# Tuning the volume per atom of AlCuC2O6 (R-3) by biaxial strain in the (0001) plane

For AlCuC2O6 (R-3), the biaxial strain in the (0001) plane that gives a volume per atom of 9.03 Å³, within 0.01 Å³, is sought with PBEsol calculations in the unnamed code. Available settings for runs: -1.5, -0.75, 0, +0.75 and +1.5 %, and none in between.

Run one: 0 %, with 9.00 Å³. So far the result is too low, and stretching a crystal usually gives it more volume. The search therefore moves to +0.75 %: 9.07 Å³. The search ends without a match. The target of 9.03 Å³ falls between the results for 0 % and +0.75 %, both outside tolerance. 0 % comes closest with 9.00 Å³, and linear interpolation puts the target at about +0.32 %.